**The minimum optical phonon frequency of crystals of space group P6/mmm: a screening study**

This search looks among 10 crystals of space group P6/mmm for a minimum optical phonon frequency of 444.77 cm⁻¹ within 20.00 cm⁻¹. Candidates are taken one by one, and each is calculated with LDA in GPAW. The following table collects the volume per atom of the candidates, as obtained in earlier calculations.

\begin{tabular}{lr}
\hline
candidate & volume per atom (Å³) \\
\hline
InNi & 16.1 \\
ScB2 & 9.6 \\
HfB2 & 9.5 \\
SrCu5 & 14.8 \\
Ti & 15.8 \\
LuB2 & 10.6 \\
YCu5 & 13.8 \\
YSi2 & 18.2 \\
InAg & 21.3 \\
LaGa2 & 22.6 \\
\hline
\end{tabular}

Earlier results for crystals of space group P6/mmm show that those with a larger volume per atom mostly have a lower minimum optical phonon frequency, and we use this to guide the choice.

First, LuB2 is calculated, with a result of 370.10 cm⁻¹.

This is too low, so we move to a crystal with a smaller volume per atom: HfB2, with 9.5 Å³. It gives 458.15 cm⁻¹.

The result is within the tolerance, so this is the crystal we were looking for.